The goal here is to find the biaxial strain in the (0001) plane at which LaLuAl2O6 (R32) has a volume per atom of 10.815 Å³, within 0.020 Å³. We answer this with PBE, using VASP 6.6.1. The runs can only be made at the following settings: 0, +1, +2 and +3 %.

The first run, at 0 %, gives 10.656 Å³. At this point the value is too low. It is known that stretching a crystal usually gives it more volume, so the search moves to +1 %. The result there is 10.819 Å³. This is within the tolerance, so the search ends after two runs.